We want to find, among 13 films that contain aluminium, a crystal with an electron affinity of 3.98 eV, allowing 0.04 eV either way. The electron affinity is calculated for one candidate after another with HSE06@PBE in GPAW. The geometry of each crystal comes from an earlier relaxation with PBEsol, a separate method.

Here is the band gap for each candidate, as found in earlier calculations.

| candidate | crystal structure | film | band gap (eV) |
|---|---|---|---|
| AlAs(11-20) | wurtzite | 8.0 Å | 2.349 |
| AlGa4As5(100) | Imm2 | 4.0 Å | 2.265 |
| Al3InAs4(010) | Cm | 4.1 Å | 2.453 |
| Li4TaAlO6(010) | Amm2 | 5.2 Å | 5.170 |
| AlInP2(11-20) | R3m | 6.0 Å | 1.232 |
| Al2B3P5(010) | Cm | 6.8 Å | 1.490 |
| AlGa2P3(100) | Imm2 | 3.9 Å | 2.789 |
| AlGaInSb3(100) | Imm2 | 11.1 Å | 1.025 |
| AlGaAg2As2I2(100) | C2 | 15.3 Å | 1.124 |
| Al3In3SbAs3P2(10-10) | P31m | 6.2 Å | 1.466 |
| Al2GaAsP2(11-20) | P3m1 | 7.8 Å | 1.881 |
| GaAlAs2(11-20) | R3m | 14.0 Å | 1.396 |
| Al5In2N7(110) | – | 11 Å, In at the surface | 1.396 |

When we look at earlier results for films that contain aluminium, a larger band gap tends to go with a smaller electron affinity. That gives us a sensible way to choose. We start with AlGa2P3(100). The calculation gives 3.43 eV. Since the value falls short, we look for a smaller band gap. AlGa4As5(100) has 2.265 eV, and its result is 3.44 eV. The result is below the target. Following the rule of thumb, we move to a smaller band gap and choose Al2B3P5(010) (1.490 eV), which gives 4.40 eV. From a linear estimate through the last two points, the target lay near a band gap of 1.829 eV. The nearest candidate left was Al2GaAsP2(11-20), with 1.881 eV. Its result was 4.02 eV. We are now close enough to the target of 3.98 eV, and this crystal is the one we wanted.